Selecting from crystals that contain calcium by elastic constant C33

Among 9 crystals that contain calcium, we look for one with an elastic constant C33 of 69.4 GPa, within 6.0 GPa. The elastic constant C33 is calculated with PBEsol in VASP 6.6.1 for one candidate after another. Below is the formation energy of each candidate, taken from earlier calculations.

```
candidate  structure  formation energy (eV/atom)
CaZn2O3         P3m1                      -1.884
Ca2PI           P3m1                      -1.441
CaAlAs          P3m1                      -0.607
Ca2PBr         P-6m2                      -1.397
CaSn2Sb2       P-3m1                      -0.259
CaAs2C          R-3m                       0.313
BaCaHf2O6     P4/mmm                      -3.416
CaCuO2        P4/mmm                      -1.879
CaAlSiH         P3m1                      -0.426
```

A useful guide comes from earlier results for crystals that contain calcium. Those with a higher formation energy mostly have a lower elastic constant C33, so we pick candidates with this in mind.

Our first candidate, CaAlAs, has an elastic constant C33 of 56.5 GPa. Too low, then, and so the next candidate should have a lower formation energy. We take Ca2PI (-1.441 eV/atom) and find 71.1 GPa. This crystal meets the requirement, which completes the search.